**Searching films with (111) faces for a chosen maximum atomic spin moment**

We have 8 films with (111) faces. We want one whose maximum atomic spin moment is 2.80 μB, give or take 0.05 μB. Candidates are calculated one by one with AM05 in SIESTA. The structures were relaxed beforehand with PBEsol.

We start from known values. Earlier calculations give the density of states near the Fermi level listed here for each candidate.

| candidate | crystal structure | film | DOS within 0.2 eV of the Fermi level (states/eV per atom) |
|---|---|---|---|
| FeCo(111) | – | 8 Å, Fe at the surface | 1.28 |
| FeNi3(111) | – | 8 Å, Ni at the surface | 0.84 |
| CoPd(111) | – | 8 Å, Pd at the surface | 0.87 |
| Fe(111) | bcc | 5.6 Å | 1.47 |
| Co(111) | – | 8 Å, Co at the surface | 0.79 |
| CoAu(111) | – | 8 Å, Au at the surface | 0.42 |
| Fe2Ni3Pt3(111) | – | 8 Å, Pt at the surface | 0.81 |
| Fe2Co3Ni3(111) | – | 8 Å, Co at the surface | 1.01 |

Earlier results for films with (111) faces show a pattern. Those with a higher density of states near the Fermi level mostly have a larger maximum atomic spin moment. This guides our choice.

1. Start with CoAu(111). The calculated maximum atomic spin moment is 1.64 μB.
2. The value falls short. We choose Fe2Co3Ni3(111) next, since its density of states near the Fermi level, 1.01 states/eV per atom, is higher. It gives 2.78 μB.

The search ends with Fe2Co3Ni3(111), at 2.78 μB, after two runs.